**Locating a crystal with a set formation energy among crystals that contain calcium**

Of 12 crystals that contain calcium, which reaches a formation energy of −1.4520 eV/atom, within 0.0800 eV/atom? Calculations with PBEsol in VASP answer this, one candidate at a time. Earlier calculations give the volume per atom for each candidate, as follows.

```
candidate            volume per atom (Å³)
Ca2TaBiO6 (P4/mmm)                   14.8
CaZr2SnO6 (P4/mmm)                   13.9
Sr2CaWO6 (I4/m)                      13.7
CaTa2PbO6 (I-42m)                    12.7
Ca4GeBr4 (P-43m)                     34.5
CaCdAsBr (P-6m2)                     29.9
BaCa2F6 (P-3m1)                      15.4
CaTaTe3 (P6_3/mmc)                   29.1
CaTa3Pb2O9 (P4/mmm)                  13.0
Na4SrCaV8O24 (P422)                  14.3
Ca2HgSb (Heusler)                    26.9
Ca2MgSbN (P4/mmm)                    20.3
```

The choice is guided by earlier results for crystals that contain calcium: a larger volume per atom usually comes with a higher formation energy. The search starts with BaCa2F6, which gives −3.8840 eV/atom. The value lies below the target, so Ca4GeBr4 is chosen for its larger volume per atom, 34.5 Å³. It yields −1.4154 eV/atom. Result for Ca4GeBr4: −1.4154 eV/atom. This meets the target of −1.4520 eV/atom.